## Search among gallium vacancies for a target defect formation energy

Which of 9 gallium vacancies has a defect formation energy of 10.24 eV, within 0.30 eV? To answer this, r2SCAN+D3(BJ)-ATM calculations in the unnamed code were run for one candidate at a time. Values of outward shift of the neighbours for all candidates were available from earlier calculations and are tabulated below.

| candidate | crystal structure | defect | mean outward shift of neighbours (Å) |
|---|---|---|---|
| Ga4In2SeS5 | – | Ga vacancy (site 3 of 4), sheet, cell of 35 atoms | -0.67 |
| Ga2Ag2Te3S | C2 | Ga vacancy, cell of 31 atoms | -0.19 |
| Ga4CdO7 | C2/c | Ga vacancy (site 2 of 2), cell of 23 atoms | 0.16 |
| GaCuO2 | R-3m | Ga vacancy, cell of 27 atoms | 0.19 |
| Ga3InSb3As | Amm2 | Ga vacancy (next to 2 As and 2 Sb), cell of 31 atoms | -0.15 |
| Ga4B2SbP5 | P3m1 | Ga vacancy (site 1 of 4), cell of 35 atoms | -0.29 |
| Al2Ga2SnO8 | C2/m | Ga vacancy, cell of 38 atoms | 0.16 |
| ScGaCu2O4 | P-3m1 | Ga vacancy, cell of 31 atoms | 0.18 |
| ScGa2N3 | P6_3mc | Ga vacancy (site 1 of 2), cell of 47 atoms | 0.20 |

Earlier results for gallium vacancies showed that those with a larger outward shift of the neighbours mostly had a higher defect formation energy. This trend guided the choice of candidates.

The first calculation, for the Ga vacancy in Ga4In2SeS5, returned 3.04 eV.

Since the value fell short of the target, the Ga vacancy in Ga4CdO7 was chosen for its larger outward shift of the neighbours of 0.16 Å. Its result was 10.13 eV.

With this result inside the tolerance, the crystal was identified and no further candidates were examined. The search used two runs.